Using revPBE in SIESTA, we looked for the pressure at which the density of Sr2Cl2O (Cmmm) equals 3.496 g/cm³ to within 0.020 g/cm³. Runs are only possible at the following settings: 0, 1.5, 3 and 6 GPa.

The first run, at 6 GPa, gives 3.920 g/cm³. Our current value is too high. Physics points the way here: pressure raises the density. Following that, we moved to 3 GPa and obtained 3.721 g/cm³.

A straight line through the last two runs reaches the target at about -0.4 GPa. The nearest available setting is 0 GPa, and it gives 3.487 g/cm³. That is close enough to the target of 3.496 g/cm³, and no further runs are needed.